Which of 9 crystals of space group I4_1md has a volume per atom of 10.99 Å³, within 0.50 Å³? We calculated the volume per atom for one candidate at a time with PBEsol in Quantum ESPRESSO 7.5. For all candidates the mean atomic mass is already available:

| candidate | mean atomic mass (u) |
|---|---|
| RuSiO4 | 32.19 |
| WAs | 129.38 |
| TaAs | 127.94 |
| InIrO4 | 61.84 |
| SiGeO4 | 27.45 |
| LaIrGe | 134.59 |
| TaAlSe4 | 87.30 |
| HfNbCN | 74.35 |
| NbRhO4 | 43.30 |

The choice is guided by earlier results for crystals of space group I4_1md: in these, a higher mean atomic mass usually comes with a larger volume per atom.

Starting with LaIrGe, we obtain 22.11 Å³. The value is too high, so the next candidate, NbRhO4, has a lower mean atomic mass (43.30 u). It yields 11.08 Å³. This meets the target of 10.99 Å³, so it is the crystal in question.